The task is to find, among 12 films with (100) faces, one with an ionisation energy of 6.158 eV within 0.100 eV. Each candidate is calculated in turn with r2SCAN in GPAW. The band gap of each candidate is known from earlier calculations:

| candidate | crystal structure | film | band gap (eV) |
|---|---|---|---|
| KHF2(100) | I4/mcm | 10.9 Å | 7.82 |
| SiGe2(100) | C2/m | 11.9 Å, H-capped | 1.22 |
| Ge(100) | P4_32_12 | 14.8 Å, H-capped | 1.24 |
| CuBiSeO(100) | P4/nmm | 7.8 Å | 0.71 |
| CsAuO(100) | Cmcm | 5.8 Å | 1.89 |
| Zn3TeSeS(100) | Imm2 | 8.1 Å | 2.02 |
| Sr4CoCuN4(100) | C2/m | 12.4 Å | 0.19 |
| ZrSO(100) | P4/nmm | 7.2 Å | 2.20 |
| GaTlTe2(100) | I4/mcm | 8.4 Å | 1.10 |
| KCdSb(100) | P4/nmm | 4.8 Å | 0.91 |
| GaB2As3(100) | Imm2 | 3.6 Å | 1.67 |
| Al3Ga2Sb5(100) | Imm2 | 6.5 Å | 0.29 |

For films with (100) faces, earlier results suggest that a larger band gap mostly comes with a higher ionisation energy. The candidates are picked with this in mind. Starting with CuBiSeO(100), the result is 4.333 eV. Since the value is too low, the search moves to a larger band gap. The choice is ZrSO(100) (2.20 eV), which gives 6.130 eV. That matches the target of 6.158 eV, and the search stops after two runs.